## Which of the crystals of space group Cm that contain nitrogen has the wanted Young's modulus

Among 10 crystals of space group Cm that contain nitrogen, we look for one with a Young's modulus of 218.10 GPa, to within 8.00 GPa. Each candidate is calculated in turn with PET-OMat-S, using UPET.

From earlier calculations we already know the formation energy of every candidate. They are collected here.

```
candidate	formation energy (eV/atom)
Ta5VC2N4	-0.8820
ScAlIn2N4	-0.7002
ScAl2Ga3N6	-0.9879
YSc4Al2N7	-1.6228
Al5InAs2N4	-0.5613
Al2Ga2PN3	-0.6403
Ga2In3N5	-0.1469
ZrHf5CN5	-1.7040
Al2Ga6PN7	-0.6092
Al4Ga4AsN7	-0.7476
```

For crystals of space group Cm that contain nitrogen, earlier results suggest that where the formation energy is higher, the Young's modulus is mostly lower. That points us toward the next candidate.

The search begins with Al5InAs2N4, whose Young's modulus turns out to be 117.41 GPa. We are below the target, so we move to a lower formation energy and take ScAl2Ga3N6 (-0.9879 eV/atom). The result is 227.34 GPa. If we draw a straight line through the last two results, the target falls at a formation energy of roughly -0.9520 eV/atom. The closest candidate left is Ta5VC2N4, at -0.8820 eV/atom, which yields 422.05 GPa. Contrary to the rule of thumb, Ta5VC2N4 took us further from the target. The formation energy alone does not decide the outcome, and we carry on. We are above the target, so we move to a higher formation energy and take Al2Ga6PN7 (-0.6092 eV/atom). The result is 217.88 GPa. The search is complete after four runs, since this crystal meets the requirement.